At which biaxial strain in the (001) plane does the strain normal to the plane of CoCuAu2Pd2 (Pm) reach 1.93 %, within 0.20 %? Calculations with PBE in VASP are used to find out. Runs can be done only at -2, -1, +1 and +2 %, and at no other settings.

We start at +1 %, which gives -0.87 %. So far the result is too low, and a crystal that is stretched in a plane usually gets thinner across it. That points to -1 %, and the run there gives 0.89 %. By a linear estimate from the last two points, the target sits at about -2.2 %. The run at -2 %, the closest available, gives 1.81 %. That falls within tolerance, which finishes the search in three runs.